# Screening films that contain carbon for a given surface energy

The task is to pick out, from 10 films that contain carbon, a crystal whose surface energy is 1.2 J/m² within 0.1 J/m². Candidates are run one after another with MACE-MPA-0 in MACE 0.3.16.

Previously calculated mean nearest-neighbour distance per candidate:

```json
[
  {"candidate": "HfNbC2(11-20)", "crystal structure": "R-3m", "film": "8.0 Å", "mean nearest-neighbour distance (Å)": 2.18},
  {"candidate": "Nb3CN2(11-20)", "crystal structure": "P-6m2", "film": "6.0 Å", "mean nearest-neighbour distance (Å)": 2.12},
  {"candidate": "SiC(010)", "crystal structure": "Cm", "film": "4.2 Å", "mean nearest-neighbour distance (Å)": 1.68},
  {"candidate": "Ti2C(11-20)", "crystal structure": "R-3m", "film": "6.2 Å", "mean nearest-neighbour distance (Å)": 2.03},
  {"candidate": "Al2CS(11-20)", "crystal structure": "R3m", "film": "8.5 Å", "mean nearest-neighbour distance (Å)": 1.97},
  {"candidate": "Ta2NbC3(001)", "crystal structure": "Cmcm", "film": "6.7 Å", "mean nearest-neighbour distance (Å)": 2.17},
  {"candidate": "Sc3RuC4(100)", "crystal structure": "Immm", "film": "4.9 Å", "mean nearest-neighbour distance (Å)": 1.84},
  {"candidate": "LuNi2B2C(100)", "crystal structure": "I4/mmm", "film": "6.9 Å", "mean nearest-neighbour distance (Å)": 1.84},
  {"candidate": "Si2CN4(100)", "crystal structure": "Aea2", "film": "13.8 Å", "mean nearest-neighbour distance (Å)": 1.49},
  {"candidate": "Si4C(010)", "crystal structure": "C2/m", "film": "5.2 Å", "mean nearest-neighbour distance (Å)": 1.97}
]
```

Earlier results for films that contain carbon show that those with a larger mean nearest-neighbour distance mostly have a higher surface energy. Used this to choose the next candidate.

The first crystal calculated is Sc3RuC4(100), giving 1.8 J/m².

Going to a smaller mean nearest-neighbour distance because the value is too high: SiC(010), mean nearest-neighbour distance 1.68 Å, result 1.3 J/m².

This crystal meets the target of 1.2 J/m². Search ended after two runs.